For ScTaSi2O8 (I-4m2) I look for the biaxial strain in the (110) plane at which the mean nearest-neighbour distance comes to 1.711 Å, within 0.001 Å, using PBEsol calculations in VASP. Keep in mind that the only settings I am able to compute are -0.75, 0, +0.75 and +1.5 %.

Starting at +0.75 %, I find 1.707 Å. The value so far is too low. Since stretching a crystal usually moves its atoms apart, I move to +1.5 %, which gives 1.711 Å. That meets the target 1.711 Å within the tolerance, and I stop.